There are 10 crystals that contain niobium to choose from. We look for one with a volume per atom of 12.379 Å³, within 0.200 Å³, calculating one candidate at a time with CHGNet 0.3.0 in the chgnet package.

The mean atomic mass of every candidate is already known. The table lists it.

| candidate | structure | mean atomic mass (u) |
|---|---|---|
| NbRh3 | Cu3Au type | 100 |
| NbVO4 | Cmmm | 35 |
| Li2NbVO6 | R-3 | 25 |
| TiTaNbC3 | I4mm | 60 |
| NbVIr2O8 | Immm | 55 |
| NbSi2 | I4/mmm | 50 |
| Nb3Ir | Pm-3n | 118 |
| NbNi3 | I4/mmm | 67 |
| TaNb5N6 | P-62m | 61 |
| NbSiC2 | P3m1 | 36 |

Earlier work on crystals that contain niobium shows a common tendency. Those with the higher mean atomic mass mostly also have the larger volume per atom. The next candidate is chosen with this in mind. The first candidate is NbVIr2O8. Its volume per atom comes out as 11.345 Å³. The value lies below the target. A higher mean atomic mass is called for, and NbNi3, at 67 u, gives 12.438 Å³. With this result the target is met within the tolerance. This crystal is the answer, and the search took two runs.